### Birefringence of Ba2ZrPbO6 (Fm-3m) as a function of strain along [111] under uniaxial stress

For Ba2ZrPbO6 (Fm-3m), the strain along [111] under uniaxial stress is sought at which the birefringence equals -0.005 to within 0.001. The runs are done with PBEsol in the unnamed plane-wave code. The available settings are limited to -1, -0.5, 0, +0.5 and +1 %.

The first run, at 0 %, gives 0.000. The value is above the target. To find the direction, a second run is made at -1 %, giving -0.010. A straight line through the last two runs reaches the target at about -0.50 %. The nearest available setting, -0.5 %, gives -0.005. The target of -0.005 is met within the tolerance, and the search is complete.